It is to be found which of 13 point defects in crystals that contain scandium reaches a substitution energy of −2.545 eV to within 0.400 eV. For this, SevenNet-l3i5 calculations in SevenNet are run on one candidate at a time.

Below, the candidates are listed together with their change in volume per atom, known from earlier calculations.

| candidate | crystal structure | defect | change in volume (%) |
|---|---|---|---|
| Sc9ZrIn2 | P4/mmm | Y-doped, cell of 24 atoms | 1.5 |
| YScAlInO6 | R3 | Zn-doped, cell of 40 atoms | 2.3 |
| ScAgGe | P-62m | Ga-doped, cell of 54 atoms | −0.1 |
| Sc2Ge2O7 | C2/m | In-doped, cell of 33 atoms | 2.7 |
| ScTaPb2O6 | Amm2 | Sb-doped, cell of 30 atoms | −0.1 |
| ScAl2 | cubic Laves | Cd-doped, cell of 24 atoms | 1.2 |
| ScTaN2 | P6_3/mmc | Sb-doped, cell of 32 atoms | 2.0 |
| ScN | P6_3/mmc | O-doped, cell of 32 atoms | 0.0 |
| ScCuSi | P-62m | Hf-doped, cell of 27 atoms | −0.3 |
| ScAlIn2O6 | R3 | Pb-doped, cell of 40 atoms | 1.7 |
| ScZnGaO4 | R3m | P-doped, cell of 28 atoms | 3.9 |
| Sc3InN4 | R-3m | O-doped, cell of 32 atoms | 0.3 |
| ScGaN2 | R-3m | O-doped, cell of 28 atoms | 1.0 |

The selection is guided by a trend seen in earlier results for point defects in crystals that contain scandium: where the change in volume per atom is larger, the substitution energy is mostly higher as well.

A first calculation was made for Y-doped Sc9ZrIn2, giving 0.291 eV. That is too high, so the next candidate should have a smaller change in volume per atom: O-doped Sc3InN4, with a change in volume per atom of 0.3 %. It gives −2.797 eV. This is the crystal that was looked for, and no further candidates are examined. In total, two runs were required.